## Finding a crystal with a target formation energy among crystals of four elements

Which of 12 crystals of four elements has a formation energy of −0.47 eV/atom, within 0.10 eV/atom? The formation energy is computed one candidate at a time with r2SCAN+rVV10 in the unnamed code. Previous calculations provide the volume per atom for each candidate, listed below.

| candidate | volume per atom (Å³) |
|---|---|
| GaAg2BS4 (I-4) | 18.5 |
| ScTaPb2O6 (Amm2) | 13.6 |
| Sr3Nb2CdO9 (P-3m1) | 13.8 |
| In3SbAsP (Imm2) | 29.3 |
| K3NaTe2O8 (P-3m1) | 16.8 |
| In2CdSnO4 (P-3m1) | 16.8 |
| BaHfAl2O6 (R32) | 10.7 |
| Si4Ge4Pb3C3 (R3m) | 19.1 |
| LaGaB2O6 (R3) | 11.4 |
| Li12Sc4SO11 (Amm2) | 11.6 |
| LaYGeI2 (P2/m) | 35.0 |
| Si3GeSn4O16 (Immm) | 10.0 |

Earlier results for crystals of four elements show that a larger volume per atom mostly goes with a higher formation energy, which guides the choice here. The first candidate is Li12Sc4SO11, with a formation energy of −2.33 eV/atom. As the value fell short of the target, Si4Ge4Pb3C3, whose volume per atom is larger at 19.1 Å³, was calculated next and gave 0.50 eV/atom. Since the value is too high, the next candidate is ScTaPb2O6, whose volume per atom is smaller (13.6 Å³). Result: −2.64 eV/atom. Fell short. Next, GaAg2BS4, whose volume per atom is larger at 18.5 Å³, gives −0.54 eV/atom. So this one matches −0.47 eV/atom, and the search ends here.